Which of 10 films that contain titanium has a work function of 3.453 eV, within 0.040 eV? We calculate the work function one candidate at a time with PBE in Quantum ESPRESSO.

The table below lists the mean nearest-neighbour distance for every candidate, taken from earlier calculations.

| candidate | crystal structure | film | mean nearest-neighbour distance (Å) |
|---|---|---|---|
| TiMo(010) | Cmmm | 11.7 Å | 2.68 |
| Ti2CN(11-20) | R-3m | 4.5 Å | 2.09 |
| Ti2ZnPd(110) | P4mm | 9.0 Å | 2.64 |
| TiSiN2(11-20) | R-3m | 4.2 Å | 1.98 |
| TiNbN2(11-20) | P3m1 | 8.0 Å | 1.95 |
| TiSi2(001) | Fddd | 4.3 Å | 2.48 |
| Zr4TiC5(100) | C2/m | 19.0 Å | 2.23 |
| TiAs(11-20) | P6_3/mmc | 5.5 Å | 2.47 |
| ZrTi3N4(11-20) | R-3m | 7.7 Å | 2.05 |
| TiMo2(010) | Fmmm | 4.6 Å | 2.56 |

For films that contain titanium, earlier results suggest a simple guide: a larger mean nearest-neighbour distance usually comes with a larger work function.

The search begins with TiSi2(001), which gives 3.937 eV. Since the result is above the target, we pick a crystal with a smaller mean nearest-neighbour distance, namely Zr4TiC5(100) (2.23 Å). It gives 3.451 eV. That matches the target of 3.453 eV, so this is the crystal we were looking for, found after two runs.